## Search for a specified maximum zone-centre phonon frequency without LO shift in crystals of four elements

Which of 12 crystals of four elements has a maximum zone-centre phonon frequency without LO shift of 1073.98 cm⁻¹, within 20.00 cm⁻¹? We answer this by calculating the maximum zone-centre phonon frequency without LO shift of one candidate after another with PET-MAD-S 1.6 in UPET. For each candidate, the mean nearest-neighbour distance from earlier calculations is given below.

```
candidate            mean nearest-neighbour distance (Å)
Ti3Mo3C2N4 (P3m1)                                  2.151
La3Sc3Hg2C2 (P-4m2)                                2.567
LuYAl4C4 (P4/m)                                    2.081
HfSeSN2 (I-4m2)                                    2.109
KCuPbN2 (P-4m2)                                    2.373
TiNb2MoN4 (P3m1)                                   2.178
ZrHfNb2N4 (P-6m2)                                  2.231
Ca2YTaF12 (C222)                                   2.089
AlGa2SbP2 (I-4m2)                                  2.433
Cu2GeBiP (P4mm)                                    2.538
AlGa2In3P6 (Cm)                                    2.413
Cs2Rb2PI (R-3m)                                    3.536
```

Earlier results for crystals of four elements link a larger mean nearest-neighbour distance to a lower maximum zone-centre phonon frequency without LO shift in most cases, and the candidates are chosen accordingly.

1. As the first candidate, Ca2YTaF12 has a maximum zone-centre phonon frequency without LO shift of 647.71 cm⁻¹.
2. The value is too low. We therefore turn to LuYAl4C4, whose mean nearest-neighbour distance is smaller at 2.081 Å, and obtain 1066.02 cm⁻¹.

This crystal is therefore the one sought, found after two runs.